### Matching a wanted reflectance at 589 nm within a set of crystals of two elements

Here we have 14 crystals of two elements. We want one whose reflectance at 589 nm is 24.5 %, give or take 2.0 %. The runs use r2SCAN in VASP, one candidate at a time.

We already have the band gap for all candidates from earlier calculations. They are listed below.

| candidate | structure | band gap (eV) |
|---|---|---|
| Mg2C3 | Pnnm | 1.973 |
| InTe | I4/mcm | 0.188 |
| GaIr | Pnma | 0.000 |
| HgS | rock salt | 0.000 |
| Ni3Pt | Cu3Au type | 0.000 |
| TiIr | CsCl type | 0.000 |
| MgAs4 | P2_1/c | 0.338 |
| W2Si | P-31m | 0.000 |
| Ti5Si3 | P6_3/mcm | 0.000 |
| ZnSe | rock salt | 0.000 |
| BaO | NiAs type | 2.895 |
| Ag3Sn | Imm2 | 0.000 |
| IrPb | NiAs type | 0.000 |
| Mo3P2 | P4/mbm | 0.000 |

For crystals of two elements, earlier results link band gap and reflectance at 589 nm. Where the band gap is larger, the reflectance at 589 nm is mostly lower. This helps us pick candidates.

1. We begin with TiIr and obtain 42.3 %.
2. The result is too high. A crystal with a larger band gap should help. We choose MgAs4, at 0.338 eV, and get 38.6 %.
3. The straight line through the last two results reaches the target at a band gap of about 1.626 eV, and Mg2C3 (1.973 eV) is closest among those left. It gives 20.5 %.

The search ends here without a match. From the results so far and the rule behind the search, the wanted crystal should have a band gap between 0.338 eV and 1.973 eV. No untried candidate falls in that range. The closest result was that of Mg2C3, at 20.5 %.